## Tuning the density of VCr3Si4 (R3) by biaxial strain in the (0001) plane

Task: find the biaxial strain in the (0001) plane at which VCr3Si4 (R3) has a density of 5.41 g/cm³ (tolerance 0.01 g/cm³). Method: PBEsol, in Quantum ESPRESSO 7.5. Only the settings 0, +0.8, +1.6 and +2.4 % are available for calculation.

First run, at 0 %: 5.50 g/cm³. It is known that stretching a crystal usually lowers its density. With the value too high, the search moves to +1.6 %, which gives 5.39 g/cm³.

Between 0 % and +1.6 % the result crosses the target. Run at +0.8 %: 5.45 g/cm³. Search ended without a match. Adjacent settings +0.8 % and +1.6 % bracket 5.41 g/cm³, yet neither is within the tolerance. The nearer result is that of +1.6 %, 5.39 g/cm³. By linear interpolation, the target would be reached at about +1.33 %.